Among 10 crystals with the half-Heusler structure, one is wanted with a net spin moment per atom of 1.33 μB, give or take 0.05 μB. The net spin moment per atom comes from LDA calculations in GPAW, run for one candidate at a time.

From earlier calculations, the candidates have the following values of mean nearest-neighbour distance.

```
candidate,mean nearest-neighbour distance (Å)
AlCoPt,2.47
TiFeSb,2.51
AlCoNi,2.32
MnPtSb,2.63
MnPdSb,2.62
CoRuSi,2.34
CoMoSi,2.36
VNiSi,2.33
AlCoCu,2.34
MnCoSb,2.45
```

Earlier results for crystals with the half-Heusler structure show that those with a larger mean nearest-neighbour distance mostly have a larger net spin moment per atom, which helps guide the choice.

The search starts with CoRuSi, which gives 0.40 μB. To bring the value up, a crystal with a larger mean nearest-neighbour distance is needed. TiFeSb, with a mean nearest-neighbour distance of 2.51 Å, gives 0.21 μB. This does not follow the rule of thumb: TiFeSb moves away from the target. Other factors besides the mean nearest-neighbour distance play a part, so more candidates are tried. Since the result is below the target, a crystal with a larger mean nearest-neighbour distance comes next. MnPtSb, at 2.63 Å, gives 1.33 μB. This is the crystal that was being looked for, so the search ends here.